### Search over biaxial strain in the (0001) plane for a target mean nearest-neighbour distance of ReMoSeS3 (P3m1)

Calculations (PBE+D3(BJ), VASP) are used to find at which biaxial strain in the (0001) plane the mean nearest-neighbour distance of ReMoSeS3 (P3m1) equals 2.421 Å, to within 0.001 Å. Calculations can be carried out at 0, +1.2, +2.4 and +3.6 % and at no other settings.

Starting at 0 %, a value of 2.418 Å is found.
Result so far: too low. It is known that stretching a crystal usually moves its atoms apart. Accordingly, +2.4 % was run next and gave 2.425 Å.
A straight line through the last two runs reaches the target at about +1.0 %. The nearest available setting, +1.2 %, gives 2.421 Å.
This falls within the tolerance, so no further settings were tried.